Using WC in SIESTA, runs at several settings of biaxial strain in its plane are made until the mean nearest-neighbour distance of SnPbO2 (single layer) lies within 0.0020 Å of 2.2340 Å. The setting must be one of 0, +0.8, +1.6 and +3.2 %, as no other runs are possible.

The first run, at +0.8 %, gives 2.2245 Å. Known from physics: stretching a crystal usually moves its atoms apart. With the current value too low, the search moves to +1.6 % and obtains 2.2292 Å.

Since the last step helped but fell short, +3.2 % comes next. It gives 2.2380 Å. As the target of 2.2340 Å sits between the results of the neighbouring settings +1.6 % and +3.2 % and neither is within the tolerance, no setting fits. +3.2 % is the closer of the two, at 2.2380 Å. Drawing a straight line between the two results, the target would be met at about +2.47 %.